**The electron affinity of films with (010) faces that contain sulfur and the search for a match**

Which of 8 films with (010) faces that contain sulfur comes to an electron affinity of 3.92 eV, within 0.05 eV, is found by calculating the candidates one after another with PBE in GPAW 26.7.0 with local orbitals. For each of the candidates, the band gap is known from previous calculations:

| candidate | crystal structure | film | band gap (eV) |
|---|---|---|---|
| Ge3TeSeS(010) | Cm | 8.0 Å | 0.82 |
| SnPbTeS(010) | Cm | 4.4 Å | 1.30 |
| Sn2TeS3(010) | Imm2 | 8.0 Å | 0.52 |
| HfTiS4(010) | Pc | 6.2 Å | 1.24 |
| AlAgSeS(010) | Cc | 8.3 Å | 1.75 |
| As2Te2S(010) | C2/m | 3.9 Å | 0.99 |
| Ga4Se5S(010) | – | 12 Å, S at the surface | 1.27 |
| Zn4Te2SeS(010) | Cm | 10.4 Å | 1.79 |

For films with (010) faces that contain sulfur, earlier results suggest a useful rule: where the band gap is larger, the electron affinity is mostly smaller. This helps decide which candidate to try. For Zn4Te2SeS(010), tried first, the electron affinity is 3.68 eV. The last result lies below the target, which calls for a smaller band gap. The candidate AlAgSeS(010), at 1.75 eV, yields 3.93 eV. That result lies within the tolerance, which makes this crystal the one being sought. The search ends after two runs.